Using PBEsol in the unnamed plane-wave code, I search for the pressure at which the mean nearest-neighbour distance of AuSi4 (Ccce) equals 2.417 Å, within 0.003 Å. I can only run the calculation at the following settings: 0, 2.5, 5 and 10 GPa.

My first run is at 10 GPa. The result is 2.387 Å. My result is too low at this point. Since pressure usually brings the atoms closer together, the next setting should be 5 GPa. It gives 2.416 Å. The result is close enough to the target, so I end the search after two runs.